At what biaxial strain in its plane does HfS2 (single layer) reach an ionisation energy of 6.552 eV, within 0.008 eV? I worked it out with PBE calculations in VASP. I can only run the calculations at 0, +0.75, +1.5 and +2.25 %, so the answer has to come from one of those settings.

My first run was at 0 %, which gives 6.399 eV. A run at one limit of the range gave a value that is too low. The search can only move inward from there. Next comes +0.75 %, with a result of 6.453 eV. From a linear estimate on the last two runs, the target should be at about +2.12 %. I went with +2.25 %, the nearest option, and it gives 6.550 eV. That is within the tolerance, so I stopped there.